**Matching a chosen density of states near the Fermi level among crystals that contain tantalum: a worked exercise**

Our target is a density of states near the Fermi level of 0.54 states/eV per atom, with a tolerance of 0.02 states/eV per atom. The candidates are 10 crystals that contain tantalum. We compute their densities of states near the Fermi level one by one with PW91 in SIESTA 5.4.2. Before starting, we collect the mean nearest-neighbour distance of each candidate. These results come from earlier calculations and appear in the table below.

| candidate | structure | mean nearest-neighbour distance (Å) |
|---|---|---|
| TaMo3 | Pm-3n | 2.6328 |
| TaNb2C3 | Immm | 2.2348 |
| TaVC2 | P4/mmm | 2.1728 |
| Ta2Cu | P4/mmm | 2.5995 |
| TaAlWC | R3m | 2.3225 |
| TaGe | zinc blende | 2.5326 |
| TaSi | Cmmm | 2.6012 |
| TaNbCN | Pm | 2.2415 |
| Ba2TiTaO6 | P4/mmm | 2.1880 |
| TiTaN | Cmmm | 2.0838 |

Earlier results for crystals that contain tantalum show a trend. Those with a larger mean nearest-neighbour distance mostly have a higher density of states near the Fermi level. We use this to guide the choice.

Step 1: calculate Ba2TiTaO6. The result is 0.23 states/eV per atom.

The result falls short of the target. The next candidate should have a larger mean nearest-neighbour distance. We take TaGe, whose mean nearest-neighbour distance is 2.5326 Å, and obtain 0.86 states/eV per atom.

The linear estimate gives a mean nearest-neighbour distance of 2.3576 Å. The best match left is TaAlWC, at 2.3225 Å. The calculation gives 0.75 states/eV per atom.

The last result lies above the target. We pick TaNb2C3, since its mean nearest-neighbour distance of 2.2348 Å is smaller. Its result is 0.34 states/eV per atom.

A straight line through the last two results puts the target at a mean nearest-neighbour distance of about 2.2776 Å. Of the remaining crystals, TaNbCN comes nearest, with 2.2415 Å. It gives 0.55 states/eV per atom.

The tolerance is met. We have found the crystal after five runs.